Target: a density of 4.96 g/cm³ ± 0.01 g/cm³ for Al2GaInSbAs3 (Pm). The setting varied is pressure, and each run is a PBEsol calculation in VASP 6.6.1. The available settings are limited to 0, 1, 2 and 3 GPa.

At 0 GPa, the starting point, the result is 4.74 g/cm³. It is known that pressure raises the density. As the value at this point was too low, 1 GPa was chosen next and returned 4.81 g/cm³.

The last two runs, joined by a straight line, point to about 3.1 GPa. Taking the nearest available setting, 3 GPa, gives 4.96 g/cm³. This meets the target within the tolerance, and the search finished after three runs.